Which of 9 crystals of two elements has a density of 10.29 g/cm³, within 0.30 g/cm³? We calculate the density candidate by candidate with HSE06 in the unnamed plane-wave code. The mean atomic mass is already known for every candidate. The table lists it:

```
candidate       mean atomic mass (u)
NiMo (Pmma)                     77.3
TiRh7 (Fm-3m)                   96.0
Ta2Se5 (C2/c)                  108.1
TiC (WC type)                   29.9
V3Ni2 (I4/mmm)                  54.0
SiC (R3m)                       20.0
Al5Ir (Pmmm)                    54.5
AgAu (Pmmn)                    152.4
SiO2 (Pa-3)                     20.0
```

The choice follows a trend seen in earlier results for crystals of two elements. Those with a higher mean atomic mass mostly also have a higher density.

1. We start with SiO2. The calculation gives 4.59 g/cm³.
2. The result lies below the target. We move to a higher mean atomic mass and choose TiRh7 (96.0 u), which yields 11.72 g/cm³.
3. A straight line through the last two results puts the target at a mean atomic mass of about 80.8 u. Among the remaining candidates NiMo comes nearest (77.3 u), and it gives 10.09 g/cm³.

This crystal is the one the search looks for, and the search ends after three runs.